### Screening films with (001) faces that contain oxygen for a target electron affinity

Which of 10 films with (001) faces that contain oxygen has an electron affinity of 4.50 eV, within 0.10 eV? We calculated the electron affinity with TPSS in VASP 6.6.1, one candidate at a time. All structures used here were relaxed beforehand with PBEsol.

For each candidate, the band gap is already available from earlier calculations and is given in the table below.

| candidate | crystal structure | film | band gap (eV) |
|---|---|---|---|
| TiO2(001) | – | 9 Å, O at the surface | 2.73 |
| Sr2TiO4(001) | I4/mmm | 18.8 Å | 2.12 |
| HfO2(001) | P2_1/c | 5.2 Å | 4.60 |
| BaSnPbO4(001) | – | 13 Å, Pb at the surface | 2.43 |
| Ba2SnO4(001) | – | 13 Å, Ba at the surface | 2.62 |
| GaInO3(001) | C2/m | 11.8 Å | 0.75 |
| TaInO4(001) | P2/c | 10.3 Å | 2.96 |
| HfTiO4(001) | – | 7 Å, O at the surface | 3.19 |
| Ti2SeO3(001) | – | 9 Å, Se at the surface | 1.74 |
| Ti2SO3(001) | – | 9 Å, S at the surface | 2.08 |

Earlier results establish a tendency within films with (001) faces that contain oxygen: those with a larger band gap mostly have a smaller electron affinity. The candidates were chosen with this in mind.

The search started with Ti2SO3(001), whose electron affinity comes out as 5.17 eV. The value lies above the target. The next candidate, Ba2SnO4(001), has a larger band gap of 2.62 eV and gives 1.09 eV. A straight line through the two most recent results meets the target at a band gap near 2.17 eV. The nearest remaining candidate, Sr2TiO4(001) with 2.12 eV, gives 1.87 eV. The search concluded without a match. On the basis of the results obtained and the rule that guided the selection, the desired crystal should have a band gap between 2.08 eV and 2.12 eV, but none of the untried candidates falls within this interval. The closest result was that of Ti2SO3(001), at 5.17 eV.